Finding the strain along [001] under uniaxial stress that gives Nb2AsP (Cm) the right mean nearest-neighbour distance

The aim here is to find the strain along [001] under uniaxial stress at which the mean nearest-neighbour distance of Nb2AsP (Cm) reaches 2.575 Å, within 0.001 Å. Calculations with PET-OMat-S in UPET 0.3.1 provide the answer. Because runs can only be performed at -2, -1, 0, +1 and +2 %, the question comes down to choosing among these settings.

The first run, at 0 %, gives 2.568 Å.

So far the result is too low. Physics offers a guide here: stretching a crystal usually moves its atoms apart. Following that hint, the next run uses +2 % and yields 2.575 Å. That is within the tolerance, so the search ends there, after two runs.